**Screening crystals of space group I4mm by Young's modulus**

Goal: among 11 crystals of space group I4mm, one with a Young's modulus of 111 GPa, within 10 GPa. The Young's modulus is calculated per candidate with PET-OMat-S in UPET. Known values of the volume per atom from earlier calculations are given for all candidates in the table below.

```
candidate       volume per atom (Å³)
GaFeMo                        13.410
Pt3W4                         15.857
Ni2Pt2Si3Ge                   13.708
HfW2Si3Ge3                    15.314
TiNb2CN2                      10.796
SrCo2SeC                      15.501
LaRhSn3                       25.611
SrAg2BiP                      24.762
VW2Si5Ge                      13.713
La4Al12CuAgAu2                20.790
TiNbCu3                       14.226
```

Among crystals of space group I4mm, a larger volume per atom has mostly gone with a lower Young's modulus in earlier results. The search uses this to choose candidates.

For VW2Si5Ge, the first candidate, the calculation gives 344 GPa.

The value is too high. SrAg2BiP, with a larger volume per atom of 24.762 Å³, comes next and gives 45 GPa.

A straight line through the last two results puts the target at a volume per atom of about 22.323 Å³. Of those left, La4Al12CuAgAu2 comes nearest (20.790 Å³), and it gives 116 GPa.

With this result the target of 111 GPa is met, and the search among the crystals is complete.